Target band gap among crystals that contain germanium

Among 10 crystals that contain germanium, we search for one with a band gap of 3.239 eV, within 0.100 eV. Candidates are calculated one at a time with PBE in ABINIT 10.8.3. The crystal structures were relaxed beforehand with PBEsol.

The candidates, with their known mean atomic mass:

| candidate | structure | mean atomic mass (u) |
|---|---|---|
| SiGe | Imm2 | 50 |
| Si2GeSn2Pb | P3m1 | 96 |
| GeO2 | P4_12_12 | 35 |
| Si3Ge3N8 | P-6 | 30 |
| HfGeO4 | Cmmm | 53 |
| Cs4HfGeCl12 | R-3m | 67 |
| Co2Pt2SiGe | P3m1 | 101 |
| ZnGeO2 | Pmc2_1 | 43 |
| In2SiGeO7 | Cm | 40 |
| BaGe2PbO6 | P4/mmm | 59 |

Among crystals that contain germanium, a higher mean atomic mass has mostly gone with a smaller band gap in earlier results. The search uses this as a guide.

SiGe comes first and gives 0.438 eV.

The result is too low. Next is Si3Ge3N8, whose mean atomic mass is lower (30 u), giving 3.256 eV.

This lies within tolerance, so this crystal is the one sought.